**Selecting from crystals that contain gold by density of states near the Fermi level**

Our task is to find, among 11 crystals that contain gold, a crystal whose density of states near the Fermi level is 0.24 states/eV per atom, within 0.01 states/eV per atom. Each candidate is calculated in turn with rev-vdW-DF2, using Quantum ESPRESSO. For each candidate, the table lists the volume per atom from earlier calculations.

| candidate | structure | volume per atom (Å³) |
|---|---|---|
| GaAuIN | R3m | 21.254 |
| InAuSi | I4mm | 19.969 |
| TlAuAsCl | P3m1 | 31.309 |
| GaAuH4 | Cmmm | 11.517 |
| AlAuTeSe | P4/nmm | 23.392 |
| LiAuB2C2 | P-3m1 | 10.421 |
| AuCl | I4/mmm | 21.424 |
| InAuO2 | P4mm | 14.102 |
| AgAuB2C2 | P-3m1 | 11.221 |
| Au4GeC2 | R3m | 16.021 |
| AuPb2SbTe5 | P3m1 | 31.191 |

A useful guide comes from earlier results for crystals that contain gold. Those with a larger volume per atom mostly have a higher density of states near the Fermi level, so we pick candidates with this in mind.

1. The search opens with InAuO2. Its density of states near the Fermi level is 0.58 states/eV per atom.
2. This is too high, so we turn to a crystal with a smaller volume per atom: AgAuB2C2, whose volume per atom is 11.221 Å³. It gives 0.23 states/eV per atom.

The search is finished, since this crystal comes close enough to 0.24 states/eV per atom. It took two runs.